### Matching a target density within crystals of space group R3m

Problem: which of 12 crystals of space group R3m has a density of 3.3 g/cm³, within 0.1 g/cm³? The density is calculated with HSE06 in VASP, one candidate at a time. Known in advance is the mean atomic mass of every candidate:

| candidate | mean atomic mass (u) |
|---|---|
| ZnAlSbSe | 73 |
| SnPbSe2 | 121 |
| MgTe | 76 |
| MgCdSe2 | 74 |
| Mg2Zn2SeS3 | 44 |
| AlCdPS | 51 |
| MgS | 28 |
| MgSe | 52 |
| GaCdAsSe | 84 |
| AlGa3Sb3P | 79 |
| MgCdTe2 | 98 |
| MgZn3Se2S2 | 55 |

To choose the next candidate, use the trend seen earlier for crystals of space group R3m: those with a higher mean atomic mass mostly have a higher density. The search begins with GaCdAsSe, which gives 5.4 g/cm³. Too high. Next is Mg2Zn2SeS3, chosen for its lower mean atomic mass of 44 u, and it gives 3.3 g/cm³. Here the crystal meets the target of 3.3 g/cm³, and no further candidates need checking.